This search goes through 10 films with (100) faces, calculating the electron affinity of each in turn with HSE06@PBE in GPAW, until one reaches 1.31 eV within 0.10 eV. Before the calculations, each structure was relaxed with PBEsol. From earlier calculations, each candidate has a known band gap:

| candidate | crystal structure | film | band gap (eV) |
|---|---|---|---|
| Mg3Se2S(100) | I-4m2 | 4.1 Å | 4.08 |
| Ga5As3P2(100) | Imm2 | 3.9 Å | 2.33 |
| CsCNO(100) | Pnma | 11.7 Å | 5.66 |
| SiO2(100) | P2_1 | 4.4 Å | 7.36 |
| GaInP2(100) | Pmn2_1 | 10.0 Å | 1.68 |
| Si3Ge(100) | C2/m | 19.0 Å, H-capped | 1.35 |
| CaCdF4(100) | C2/m | 18.7 Å | 6.47 |
| BaZrS3(100) | Pnma | 10.6 Å | 2.11 |
| BaIF(100) | P4/nmm | 11.5 Å | 4.52 |
| Si3GeC2(100) | C2 | 14.9 Å | 0.75 |

For films with (100) faces, a larger band gap has mostly gone with a smaller electron affinity in earlier results. The choice is guided by that.

1. A first calculation, for CsCNO(100), returns 1.12 eV.
2. Too low. Turning to a smaller band gap, the next candidate is BaIF(100) (4.52 eV), which gives 1.25 eV.

This is the crystal that was looked for. It meets 1.31 eV, and the search needed two runs.